Finding the pressure that gives VCl3 (R-3) a chosen volume per atom

For VCl3 (R-3), we need the pressure at which its volume per atom comes to 18.559 Å³ within 0.200 Å³. We find it with PBE+D3(BJ) runs in GPAW. Runs can only be done at 0, 2, 4 and 6 GPa.

The first run, at 2 GPa, gives 20.263 Å³.
It is known that pressure lowers the volume per atom. As the current value is too high, the search moves to 6 GPa and obtains 18.585 Å³.
Since this falls within the tolerance, no further run is needed.